The target is an effective hole mass of 0.924 mₑ with a tolerance of 0.030 mₑ, among 10 crystals of space group Fm-3m. Calculations use LAK in VASP 6.6.1, one candidate at a time. The crystal structures had been relaxed with r2SCAN before these calculations.

Each candidate's minimum direct gap is already available from earlier calculations, as shown here.

| candidate | minimum direct gap (eV) |
|---|---|
| Li2AgSbBr6 | 2.4 |
| K2YAuCl6 | 3.2 |
| Na2AgSbBr6 | 2.4 |
| BaSrHf2O6 | 4.5 |
| K2ScAuCl6 | 2.9 |
| Cs2AgSbBr6 | 2.4 |
| Rb2AgSbBr6 | 2.4 |
| Cs2RbAsBr6 | 3.2 |
| K2AuSbCl6 | 1.8 |
| K2AgSbBr6 | 2.4 |

Earlier results for crystals of space group Fm-3m show that those with a larger minimum direct gap mostly have a larger effective hole mass. This guides the choice.

BaSrHf2O6 is calculated first and gives 1.272 mₑ. The value is too high. Moving to a smaller minimum direct gap, we take K2YAuCl6, whose minimum direct gap is 3.2 eV, and obtain 0.942 mₑ. This is the crystal the search was looking for. It took two runs.